## The share of Y replaced by Ti at which Y3AlN4 (P-43m) reaches a target lattice parameter a

For Y3AlN4 (P-43m), we search for the share of Y replaced by Ti that gives a lattice parameter a of 4.69 Å within 0.03 Å. The calculations use PET-MAD-S 1.6 in UPET. Calculations are possible at 0, 33.3, 66.7 and 100 % and at no intermediate or further settings.

The search begins at 0 %, where the result is 5.04 Å. A first result above the target at the outermost setting leaves only one direction open. The search therefore turns to 33.3 % and finds 4.86 Å. From a linear estimate through the last two runs, the target lies at about 65 %. The closest setting we can use is 66.7 %, which gives 4.69 Å. This is close enough to the target of 4.69 Å, which ends the search after three runs.